**The biaxial strain in the (001) plane at which SiGe (Iba2) attains a given density**

For SiGe (Iba2), the aim is a density of 4.27 g/cm³, within 0.01 g/cm³, by adjusting the biaxial strain in the (001) plane. Each run is calculated with PBEsol in GPAW. Calculations are available only at 0, +1.2, +2.4 and +3.6 %.

The first run, at 0 %, gives 4.31 g/cm³.

The value so far is too high. Since stretching a crystal usually lowers its density, the next setting is +1.2 %, which gives 4.24 g/cm³.

Between the neighbouring settings 0 % and +1.2 % the value passes through the target of 4.27 g/cm³, but neither result is within the tolerance. Of the two, +1.2 % comes closest, with 4.24 g/cm³. Interpolating linearly, the target would be reached near +0.7 %.